**How the in-plane stress of LaAlSi (I4_1md) depends on biaxial strain in the (001) plane**

I ran LDA in VASP 6.6.1 to find the biaxial strain in the (001) plane at which LaAlSi (I4_1md) reaches an in-plane stress of 1.59 GPa. The tolerance was 0.40 GPa. The settings available to me are -2.4, -1.2, +1.2 and +2.4 %, and nothing in between.

At -2.4 %, the first result is -4.46 GPa. Right now the value is too low. Since more stretching needs more tensile stress, I moved to -1.2 %. The value there is -2.09 GPa. From the last two runs, a linear estimate gives about +0.7 %. The closest available choice is +1.2 %. The result there is 1.70 GPa. This one is within the tolerance. The search is finished.